### Locating a crystal with a given formation energy among crystals of space group C222

The task is to find, among 12 crystals of space group C222, one with a formation energy of -3.3323 eV/atom within 0.1000 eV/atom. Candidates are calculated one after another using PBEsol in SIESTA.

Earlier calculations have already provided the volume per atom for all the candidates, which are listed here.

| candidate | volume per atom (Å³) |
|---|---|
| AuPdSn8 | 24.585 |
| ZrTi3O8 | 12.096 |
| ZrHfV2O8 | 12.323 |
| La2Mg5Cd3 | 25.396 |
| CuPdSn8 | 23.874 |
| GaInSb2 | 25.307 |
| In8CdAu | 25.372 |
| NiAuSn8 | 23.889 |
| NiCuSn8 | 23.078 |
| In8AuSb | 26.090 |
| NiAgSn8 | 23.993 |
| Mg3Ag5 | 17.420 |

Among crystals of space group C222, a larger volume per atom has mostly gone with a higher formation energy in earlier results. This helps us decide which candidate to try.

We start with GaInSb2. Its formation energy is calculated to be -0.0078 eV/atom. Since the value is too high, we try ZrTi3O8, whose volume per atom is smaller at 12.096 Å³. The result is -3.2755 eV/atom. That matches the target of -3.3323 eV/atom within the tolerance, and the search is complete after two runs.